**WMoSe2S2 (Cm): the biaxial strain in the (100) plane that gives a chosen strain normal to the plane**

The question here is the biaxial strain in the (100) plane at which the strain normal to the plane of WMoSe2S2 (Cm) comes to −0.427 %, within 0.050 %. It is answered by calculations with LDA in SIESTA 5.4.2. Calculations can be done at -1, -0.5, +0.5 and +1 % and at no other setting.

The first run, at −0.5 %, gives 0.241 %.

It is known that a crystal that is stretched in a plane usually gets thinner across it. With the current value too high, the search continues at +1 %, which yields −0.461 %.

The result lies close enough to −0.427 %, so the search stops after two runs.

Interpolation between the runs places an exact value of −0.427 % at about +0.927 %.